Using PBE in VASP, we calculate the volume per atom of KClO4 (F-43m) at several values of the pressure until it reaches 17.083 Å³, within 0.100 Å³. Calculations are available only at 0, 1.5, 3 and 4.5 GPa, so the answer has to be chosen from among these settings.

We begin at 0 GPa and obtain 18.516 Å³. We know that pressure lowers the volume per atom. With the value so far too high, this tells us to continue with 1.5 GPa, and that run yields 17.070 Å³. With this result inside the tolerance, the search is finished. An interpolation between the runs puts exactly 17.083 Å³ at roughly 1.49 GPa.